For In2O3 (C2/m), the share of In replaced by Al was sought at which the band gap equalled 5.699 eV to within 0.200 eV. The runs used r2SCAN in VASP. Only the settings 0, 25, 50, 75 and 100 % were available for the runs.

At 0 %, the first run gave 1.514 eV. A value that was too low came from the first run, which had used the setting at the end of the range. The search therefore continued with 25 % on the only side left, and this run gave 1.746 eV. The previous step moved in the right direction without reaching the target, so the search continued at 50 %, which gave 3.229 eV. A linear estimate from the last two runs put the target at about 92 %, so the next run was made at the nearest available setting, 100 %. It gave 5.565 eV. The tolerance was met at this point, and the search ended.